Finding the pressure at which HfZn2SnN4 (Pc) reaches a target lattice parameter b

For HfZn2SnN4 (Pc), we look for the pressure that gives a lattice parameter b of 6.7705 Å within 0.0100 Å. Each run is a calculation with PET-OMat-S in UPET 0.3.1. Only the settings 0, 4, 8 and 16 GPa can be used in the calculations.

The first run, at 16 GPa, gives 6.5706 Å. Because the current value is too low and pressure usually shortens the lattice parameters, the setting is moved accordingly. The run at 8 GPa gives 6.6716 Å.

A linear estimate from the last two runs places the target near 0.2 GPa. We therefore run at 0 GPa, the closest setting available, and obtain 6.7947 Å. Between 0 GPa and 8 GPa the value passes the target. The setting 4 GPa in this interval is tried next and yields 6.7291 Å. Since 0 GPa and 4 GPa are neighbouring settings whose results bracket the target of 6.7705 Å, and neither result is within the tolerance, no available setting satisfies the condition. The nearest result is 6.7947 Å, obtained with 0 GPa. By linear interpolation the target corresponds to about 1.5 GPa.